### Strain normal to the plane of ZnS (P6_3mc) as a function of biaxial strain in the (0001) plane

We search for the biaxial strain in the (0001) plane that brings the strain normal to the plane of ZnS (P6_3mc) to −0.9 % ± 0.1 %, using PET-OMat-S+D3(BJ) in UPET. Only -1.6, -0.8, +0.8 and +1.6 % can be used as settings for the runs.

We start at −1.6 % and obtain 1.0 %. The search moves to +0.8 %, because the value is too high and a crystal that is stretched in a plane usually gets thinner across it. The result there is −0.5 %. The last two runs, joined by a straight line, point to about +1.44 %. At +1.6 %, the nearest setting available, the result is −0.9 %. This is within the tolerance, so the search ends after three runs.